Finding the biaxial strain in the (10-10) plane at which Ni3Mo2P (P6_3/mmc) reaches a target volume per atom

Calculations with PBEsol in VASP are used to determine the biaxial strain in the (10-10) plane at which the volume per atom of Ni3Mo2P (P6_3/mmc) equals 11.61 Å³, within a tolerance of 0.02 Å³. Only the settings -2.25, -1.5, -0.75 and 0 % can be used in the calculations.

We begin at 0 % and obtain 11.67 Å³.

It is known that stretching a crystal usually gives it more volume. With the present value too high, the search therefore continues with -1.5 %, and the result is 11.46 Å³.

The last two runs suggest, by a linear estimate, a setting of about -0.43 %. The closest one available is -0.75 %, and it yields 11.56 Å³.

No available setting meets the tolerance. The target of 11.61 Å³ falls between the results for the neighbouring settings -0.75 % and 0 %, and the closest result is that of -0.75 %, namely 11.56 Å³. Linear interpolation between the two places the target at about -0.41 %.